Among 9 crystals of four elements, which one reaches a maximum zone-centre phonon frequency without LO shift of 365.4 cm⁻¹, within 20.0 cm⁻¹? Candidates are calculated one by one with PBEsol in VASP 6.6.1.

The table below lists the volume per atom of each candidate, as known from earlier calculations.

```
candidate	structure	volume per atom (Å³)
CdCu2SiSe4	I-42m	22.0
Al3GaInAs5	Imm2	23.9
MgHg3Se2S2	R3m	26.5
Rb2KNbO8	I-42m	15.9
K2Al2Sb2O7	P-3m1	17.2
KLaHf2O6	P4/mmm	13.6
ZrTiSn2O6	P4mm	13.4
Tl2CuAuO2	C2/m	21.1
InAuPtSn	P3m1	21.0
```

Going by earlier results for crystals of four elements, those with a larger volume per atom mostly have a lower maximum zone-centre phonon frequency without LO shift. This guides which one to try. For MgHg3Se2S2, the first candidate, the calculation gives 299.4 cm⁻¹. The value falls short, so the choice falls on Al3GaInAs5, which has a smaller volume per atom of 23.9 Å³. It gives 375.2 cm⁻¹. This crystal matches 365.4 cm⁻¹ within tolerance, which ends the search.